The aim is to find, among 8 crystals that contain germanium, one with a mean nearest-neighbour distance of 2.446 Å within 0.030 Å. Candidates are calculated one after the other with MACE-MPA-0 in MACE.

The mean atomic mass of each candidate is already known and is listed below.

```json
[
  {"candidate": "Zr3GeO8", "structure": "I4/mmm", "mean atomic mass (u)": 40},
  {"candidate": "Si2Ge3Sn", "structure": "I-4m2", "mean atomic mass (u)": 65},
  {"candidate": "SiGe3Sn4O16", "structure": "Immm", "mean atomic mass (u)": 41},
  {"candidate": "ScTaGeO", "structure": "P-6m2", "mean atomic mass (u)": 79},
  {"candidate": "HfSi2GeO8", "structure": "Pmmm", "mean atomic mass (u)": 36},
  {"candidate": "TiGeO4", "structure": "C2", "mean atomic mass (u)": 31},
  {"candidate": "Mg2Zn2SiGeO8", "structure": "Cm", "mean atomic mass (u)": 29},
  {"candidate": "Ge2BiSb3Te8", "structure": "Cm", "mean atomic mass (u)": 124}
]
```

Earlier results for crystals that contain germanium show that those with a higher mean atomic mass mostly have a larger mean nearest-neighbour distance. This trend guides the choice of candidates.

A first calculation for HfSi2GeO8 gives 1.852 Å. The value is too low, so we turn to Si2Ge3Sn, whose mean atomic mass is higher at 65 u. Its result is 2.463 Å. This result lies within the tolerance, so this crystal is the one looked for.